Finding the strain along [1-100] under uniaxial stress that gives Zn2CdTe3 (P3m1) a chosen density

For Zn2CdTe3 (P3m1) I look for the strain along [1-100] under uniaxial stress at which the density comes to 5.700 g/cm³, within 0.005 g/cm³, using PET-MAD-S 1.6 calculations in UPET 0.3.1. My calculations are limited to the following settings: -2, -1, 0, +1 and +2 %.

At 0 % I obtain 5.653 g/cm³. The value so far is too low. Since stretching a crystal usually lowers its density, I move to -1 %, which gives 5.676 g/cm³. The linear estimate from the last two runs is about -2.0 %. The nearest setting I can use is -2 %, and there I obtain 5.700 g/cm³. That meets the target 5.700 g/cm³ within the tolerance, and I stop.